Among 13 crystals that contain germanium, we look for one with a minimum direct gap of 3.5 eV, within 0.1 eV. The minimum direct gap is calculated with r2SCAN in VASP for one candidate after another.

The following table gives the mean atomic mass of all candidates, known before the search begins.

| candidate | structure | mean atomic mass (u) |
|---|---|---|
| Si2Ge | Imma | 42.93 |
| ZnCu2GeS4 | I-4 | 49.17 |
| Ge5TeSe4 | C2/m | 80.66 |
| Si5Ge | P-6m2 | 35.51 |
| Cd2Ag4GeSnS8 | Pm | 69.01 |
| Ge2N2O | Imm2 | 37.85 |
| TiGeO4 | I-4 | 30.75 |
| GeSn5N8 | F-43m | 55.59 |
| Li2GeTe3 | Imm2 | 78.22 |
| ZrSi2Ge2C | Imm2 | 50.78 |
| MgGeN2 | Pna2_1 | 31.24 |
| ZrGe3O8 | P-4m2 | 36.43 |
| GeSnSeS3 | P1 | 61.08 |

We let earlier results for crystals that contain germanium guide the choice. In those, a higher mean atomic mass mostly came with a smaller minimum direct gap.

1. The first candidate is Li2GeTe3, and its minimum direct gap comes out as 0.3 eV.
2. This is too low, so we turn to a crystal with a lower mean atomic mass: Ge2N2O, whose mean atomic mass is 37.85 u. It gives 3.5 eV.

This value is within the tolerance, so this crystal is the one we wanted.